Using VASP 6.6.1 with PBE, candidates among 13 crystals of space group I-4 are calculated one by one until one has a formation energy of -2.8983 eV/atom, within 0.1000 eV/atom.

Earlier calculations give the mean nearest-neighbour distance of each candidate:

\begin{tabular}{lr}
\hline
candidate & mean nearest-neighbour distance (Å) \\
\hline
SiGeSn2O8 & 1.7977 \\
KIn2AgSe4 & 2.7096 \\
SiO2 & 1.6237 \\
ZnGaInTe4 & 2.7069 \\
VBi2PO8 & 1.7830 \\
Ca2WMoO8 & 1.9114 \\
Cu2HgSiTe4 & 2.6247 \\
Hf2SiGeO8 & 1.8057 \\
Al4GaAs5 & 2.4822 \\
Mg2SiSnN4 & 1.8970 \\
BaFeSnTe4 & 2.7837 \\
SrCaZrTiO6 & 2.1022 \\
LuYV2O8 & 1.8387 \\
\hline
\end{tabular}

Among crystals of space group I-4, a larger mean nearest-neighbour distance mostly goes with a higher formation energy, according to earlier results. The choice follows this.

Starting with Cu2HgSiTe4, the formation energy comes out at -0.0957 eV/atom. Since the value is too high, a crystal with a smaller mean nearest-neighbour distance is chosen next. This is SiO2, with 1.6237 Å, and it gives -2.8089 eV/atom. Match found. The search ends with this crystal.